The task is to find the strain along [0001] under uniaxial stress at which ZnGeN2 (R3m) has a volume per atom of 11.599 Å³, within 0.010 Å³. Calculations with PBEsol, run in VASP 6.6.1, provide the answer. The available runs cover -2, -1, 0, +1 and +2 % and nothing in between.

The search opens at 0 %, where the result is 11.523 Å³. So far the result is too low, and stretching a crystal usually gives it more volume. That points the search toward +2 %, where the value becomes 11.664 Å³. A straight line through the last two runs reaches the target at about +1.1 %. The nearest available setting is +1 %, which gives 11.593 Å³. This lies close enough to the target to end the search.